# Search over the biaxial strain in the (001) plane for a target volume per atom of Zn3Ga (Immm)

For Zn3Ga (Immm), the biaxial strain in the (001) plane was varied to bring the volume per atom to 16.74 Å³, within 0.02 Å³. Each run was a PBE calculation in VASP 6.6.1. Calculations could be done only for the settings -1, 0, +1 and +2 %, and no values between or beyond these were available.

The first setting tried was 0 %, and the result was 16.54 Å³. At this point the value was too low. From physics, stretching a crystal usually gives it more volume. Following this, +1 % was run next and gave 16.69 Å³. Moving in the same direction, the next run was made at +2 %, further on than before. It gave 16.74 Å³. This result was close enough to the target of 16.74 Å³, and the search was stopped after three runs.